For MgS (rock salt), we look for the pressure that gives a volume per atom of 17.354 Å³ (within 0.100 Å³). Calculations with PBEsol in Quantum ESPRESSO will tell us. The available settings are 0, 3, 6, 9 and 12 GPa. No values in between can be computed here.

Run one, at 9 GPa, gives 15.807 Å³.

Physics tells us that pressure lowers the volume per atom. The value is too low, so we step to 3 GPa. The result is 16.768 Å³.

Draw a straight line through the last two runs. It reaches the target at about -0.7 GPa. The nearest available setting is 0 GPa. It gives 17.375 Å³.

Target met. At 0 GPa the result is 17.375 Å³. The search took three runs in all.